# Finding the pressure that gives YAlO3 (cubic perovskite) a wanted volume per atom

At which pressure does the volume per atom of YAlO3 (cubic perovskite) reach 9.80 Å³, within 0.03 Å³? We answer this with PBE calculations in VASP. Only the settings 0, 5, 10 and 15 GPa are available for runs.

The first run, at 0 GPa, gives 10.24 Å³. So far the result is too high. We know that pressure lowers the volume per atom, so we move to 10 GPa and get 9.79 Å³.

That is close enough to the target of 9.80 Å³, and we are done after two runs. An interpolation between the runs puts exactly 9.80 Å³ at about 9.78 GPa.